Calculations with LDA in SIESTA were made, one candidate at a time, to find which of 10 crystals of space group I2_12_12_1 that contain arsenic had a band gap of 0.602 eV within 0.050 eV. The table below lists the mean nearest-neighbour distance of each candidate, taken from earlier calculations.

| candidate | mean nearest-neighbour distance (Å) |
|---|---|
| MgSiSbAs | 2.4900 |
| AlGaSbAs | 2.5032 |
| CdSiAsP | 2.3456 |
| ZnSnAsP | 2.4209 |
| MgSiAsP | 2.3463 |
| ZnPbAsP | 2.4434 |
| CdSnAsP | 2.5488 |
| In4As3P | 2.5845 |
| ZnSnSbAs | 2.5346 |
| ZnPbSbAs | 2.5537 |

The choice was guided by earlier results for crystals of space group I2_12_12_1 that contain arsenic, in which a larger mean nearest-neighbour distance mostly went with a smaller band gap.

In4As3P came first and gave a band gap of 0.000 eV. The result was too low. Next came MgSiSbAs, with a smaller mean nearest-neighbour distance of 2.4900 Å, which gave 0.631 eV. Its result matched 0.602 eV within the tolerance, which made it the crystal looked for.